# Selecting among bismuth-doped crystals that contain germanium by change in volume per atom

The question to be answered is which of 12 bismuth-doped crystals that contain germanium has a change in volume per atom of 4.35 %, within 0.10 %. The change in volume per atom is calculated for one candidate at a time with PBE in the unnamed plane-wave code.

For each candidate, the distance to the site's neighbours has been calculated previously. These values are collected in the table.

| candidate | crystal structure | defect | mean distance to neighbours (Å) |
|---|---|---|---|
| SiGe3 | R-3m | Bi-doped, +1% biaxial strain in the (0001) plane, cell of 32 atoms | 2.7206 |
| Si5GeN8 | I-4 | Bi-doped, cell of 56 atoms | 2.1860 |
| Co4SiGe3 | R3 | Bi-doped, cell of 32 atoms | 2.7880 |
| Zn2SiGeAs4 | I-4 | Bi-doped, cell of 32 atoms | 2.7755 |
| PdPtSiGe | P2_1/m | Bi-doped, cell of 32 atoms | 2.8718 |
| SiGe3Sn2N8 | R-3m | Bi-doped, cell of 28 atoms | 2.1761 |
| Si2GeO6 | C2 | Bi-doped, cell of 36 atoms | 2.1267 |
| In2Ge2O7 | Fd-3m | Bi-doped, cell of 44 atoms | 2.2306 |
| ZrCo6Ge6 | P6/mmm | Bi-doped, cell of 39 atoms | 2.5775 |
| SiGe6 | C2/m | Bi-doped, cell of 28 atoms | 2.7367 |
| SiGe3Sn2 | P3m1 | Bi-doped, cell of 36 atoms | 2.8190 |
| Ge2Sb2Te5 | Cm | Bi-doped, cell of 36 atoms | 3.1634 |

Earlier results for bismuth-doped crystals that contain germanium show that those with a larger distance to the site's neighbours mostly have a smaller change in volume per atom. This is used to guide the choice of the next candidate.

1. The search is begun with Bi-doped SiGe6, for which 3.89 % is obtained.
2. This is too low, so a crystal with a smaller distance to the site's neighbours is taken next: Bi-doped SiGe3, whose distance to the site's neighbours is 2.7206 Å. It gives 1.43 %.
3. The result for Bi-doped SiGe3 has moved away from the target, contrary to the rule of thumb, so the distance to the site's neighbours is evidently not all that matters. The search is nevertheless continued. As the result is too low, Bi-doped Si2GeO6 is taken next, its distance to the site's neighbours of 2.1267 Å being smaller. The calculation gives 6.28 %.
4. A value above the target calls for a crystal with a larger distance to the site's neighbours. The choice falls on Bi-doped ZrCo6Ge6 (2.5775 Å), which yields 2.35 %.
5. Drawing a straight line through the two most recent results places the target near a distance to the site's neighbours of 2.3481 Å. The candidate closest to this is Bi-doped In2Ge2O7 (2.2306 Å), which yields 4.30 %.

Since the target of 4.35 % is met within the tolerance, this crystal is taken as the answer.